La3NbO7 (Cmcm): effective hole mass as a function of share of La replaced by Y

A search was made for the share of La replaced by Y that brought the effective hole mass of La3NbO7 (Cmcm) to 2.00 mₑ, within 0.01 mₑ, using calculations with r2SCAN in VASP. The calculations were restricted to 33.3, 50, 83.3 and 100 %, and no other settings were available.

Starting at 33.3 %, the calculation gave a value of 1.71 mₑ.

Since the first run already lay at an end of the range and fell below the target, the remaining choices lay on a single side. The search moved to 83.3 %, where the result was 2.00 mₑ. The value was within the tolerance, so the search concluded after two runs.